**The biaxial strain in the (001) plane at which Cd2HgS3 (Imm2) reaches a target maximum zone-centre phonon frequency without LO shift**

This entry records a search for the biaxial strain in the (001) plane that brings the maximum zone-centre phonon frequency without LO shift of Cd2HgS3 (Imm2) to 385 cm⁻¹, with a tolerance of 1 cm⁻¹. Each run uses Stillinger-Weber in LAMMPS 22 Jul 2025. Results can only be obtained for -2.25, -1.5, -0.75 and 0 %.

The initial calculation, at 0 %, returns 374 cm⁻¹. A value below the target from the first run, taken at an end of the range, leaves only one direction open. Next in that direction is -0.75 %, with a result of 377 cm⁻¹. A linear estimate from the last two runs puts the target at roughly -2.75 %. The closest setting available is -2.25 %, and it gives 384 cm⁻¹. The result is within the tolerance, and no further runs are needed.

The table below gives every run, in chronological order.

| strain (%) | max. phonon at Γ, no LO shift (cm⁻¹) |
|---|---|
| 0 | 374 |
| -0.75 | 377 |
| -2.25 | 384 |